**Pressure needed for a given Fermi velocity in YS (rock salt)**

Target for YS (rock salt): Fermi velocity of 9.726 ×10⁵ m/s, tolerance 0.020 ×10⁵ m/s. The setting varied is pressure. Calculations use r2SCAN in Quantum ESPRESSO. The crystal structures used here had been relaxed with PBEsol. The available settings are 0, 1.5, 3, 4.5 and 6 GPa, and no others can be run.

The starting run, at 0 GPa, yields 9.342 ×10⁵ m/s. Starting at an end of the range gave a value that was too low. That leaves settings on one side only. The next run uses 3 GPa and gives 9.597 ×10⁵ m/s.

The last two runs put the target at about 4.5 GPa on a straight line. The closest setting, 4.5 GPa, gives 9.716 ×10⁵ m/s. This is within tolerance of the target, so the search ends.